### The Fermi velocity across crystals of space group F-43m and the search for a match

The question here is which of 12 crystals of space group F-43m has a Fermi velocity of 3.559 ×10⁵ m/s to within 0.300 ×10⁵ m/s. We calculate the Fermi velocity candidate by candidate with PBEsol, using Quantum ESPRESSO. For reference, the table below lists the volume per atom of each candidate, taken from earlier calculations.

```
candidate,volume per atom (Å³)
MnCoNi2,11.0
CaLiAlAu,18.1
LiCd2Ge,18.9
ScAlCdAu,18.2
Li2InPt,15.5
AlNi2Au,12.8
MnNiRhSi,12.1
Li2GaPt,13.4
Li2AlPt,13.4
MgAgAuSn,18.9
GaCoNiCu,11.3
LiMgCdPd,16.4
```

Earlier work on crystals of space group F-43m shows that their volume per atom and Fermi velocity mostly rise together: a larger volume per atom tends to mean a higher Fermi velocity. This informs our choice.

Calculating ScAlCdAu first, we find a Fermi velocity of 7.112 ×10⁵ m/s. Being above the target, this calls for a candidate with a smaller volume per atom. Li2GaPt, at 13.4 Å³, gives 8.763 ×10⁵ m/s. Contrary to the rule of thumb, Li2GaPt takes us further from the target. The volume per atom evidently does not decide everything, and the search goes on. To bring the result down, we pick a crystal with a smaller volume per atom, namely MnCoNi2 (11.0 Å³), and obtain 1.433 ×10⁵ m/s. From a linear estimate based on the last two results, the target corresponds to a volume per atom near 11.7 Å³. The closest remaining candidate is GaCoNiCu (11.3 Å³), which yields 2.294 ×10⁵ m/s. Being below the target, this calls for a candidate with a larger volume per atom. AlNi2Au, at 12.8 Å³, gives 5.374 ×10⁵ m/s. A straight line through the last two results puts the target at a volume per atom of about 11.9 Å³. Of the candidates left, MnNiRhSi comes nearest, with 12.1 Å³, and it gives 3.592 ×10⁵ m/s. The search ends with MnNiRhSi, which gives 3.592 ×10⁵ m/s and so meets the target after six runs.